We want the pressure at which the mean nearest-neighbour distance of WMoO6 (P4/mmm) reaches 1.891 Å, within 0.001 Å. PBE calculations in GPAW answer this. We restrict the search to the settings we can compute, which are 0, 3, 6 and 9 GPa.

The first run, at 0 GPa, gives 1.908 Å. Physics points the way here: pressure usually brings the atoms closer together. With the value too high, we pick 3 GPa. The result is 1.899 Å. Fit a straight line to the last two points. It predicts the target at about 5.7 GPa. At 6 GPa, the nearest setting, we obtain 1.891 Å. This lies within the tolerance of the target, so the search ends.